Which biaxial strain in the (001) plane gives Ge7Sn (Cm) a volume per atom of 24.82 Å³? A deviation of up to 0.06 Å³ is accepted. The volume per atom is calculated with PBEsol in VASP 6.6.1. Only -2, -1, 0, +1 and +2 % are open to calculation.

The first setting tried is +1 %. It yields 24.52 Å³. The value so far is too low. Since stretching a crystal usually gives it more volume, the next setting is +2 %. It gives 24.85 Å³. That is within the tolerance, so no further run is needed. Total: two runs.